### Looking through crystals of space group Fm-3m for the right longitudinal speed of sound

Goal: find a crystal among 13 crystals of space group Fm-3m with a longitudinal speed of sound of 1.96 km/s ± 0.10 km/s. Each candidate gets its own PET-OMAD-S run in UPET. Here is the mean nearest-neighbour distance for each candidate, taken from earlier calculations.

```
candidate   mean nearest-neighbour distance (Å)
K2InAgCl6                                  2.75
TiTaRh6                                    2.70
VMo3                                       2.67
NbMo3                                      2.74
Sr6TiO8                                    2.27
Cs2InAgCl6                                 2.77
Sc6InSnB2                                  2.50
TaMo3                                      2.74
Cu6AuPd                                    2.60
K2TaAsO6                                   2.06
Cs2SeBr6                                   2.84
LiPd7                                      2.72
VW3                                        2.69
```

Among crystals of space group Fm-3m, a larger mean nearest-neighbour distance has mostly gone with a lower longitudinal speed of sound in earlier results, so the search uses that as a guide.

1. VW3 goes first and comes out at 4.89 km/s.
2. Too high. Going to a larger mean nearest-neighbour distance, I picked Cs2SeBr6 (2.84 Å), which gives 2.01 km/s.

So this crystal is the one, and no further candidates need checking.